So for TaNb3C4 (P-6m2), we're looking for the biaxial strain in the (0001) plane where the volume per atom comes out at 13.36 Å³, within 0.03 Å³. The runs are PBE, done in VASP 6.6.1. Runs are possible at 0, +0.8, +1.6 and +2.4 %. That's the full list.

First run: +1.6 %. Result: 13.56 Å³. So far the value is too high. We know that stretching a crystal usually gives it more volume. So the next setting is 0 %. It gives 13.20 Å³. A linear estimate from the last two runs says about +0.71 %. Closest available is +0.8 %. It gives 13.38 Å³. This one is within the tolerance. So we are finished. It took three runs.